The transverse strain of NaY2ScS4 (C2/m) depends on the strain along [010] under uniaxial stress. The aim is a value of -0.495 %, within 0.090 %. The runs use PET-MAD-S 1.6 in UPET. Calculations are available only at -3, -1.5, +1.5 and +3 %.

The starting point is -1.5 %. There the value is 0.444 %. A result that is too high calls for a change of setting. The change is chosen because a crystal that is stretched in one direction usually shrinks across it. +3 % is taken next. It yields -0.904 %. The straight line through the last two points gives +1.6 %. The nearest possible setting is +1.5 %. There the value is -0.459 %. The tolerance is met. The search took three runs in total.